The question addressed is at which strain along the line at right angles to a shortest lattice vector under uniaxial stress the band gap of WMoS4 (single layer) comes to 1.693 eV, within 0.010 eV. It is answered with r2SCAN calculations in the unnamed plane-wave code. No settings other than -1.5, -0.75, 0, +0.75 and +1.5 % can be used for runs.

A value of 1.758 eV results from the initial run at 0 %. The value exceeds the target. Since the direction is not known from a single run, a second run is made at -1.5 %, giving 1.872 eV. The last two runs, joined by a straight line, point to about +0.86 %. The nearest setting that can be used is +0.75 %, where 1.691 eV is found. The tolerance is met, and the search is concluded after three runs.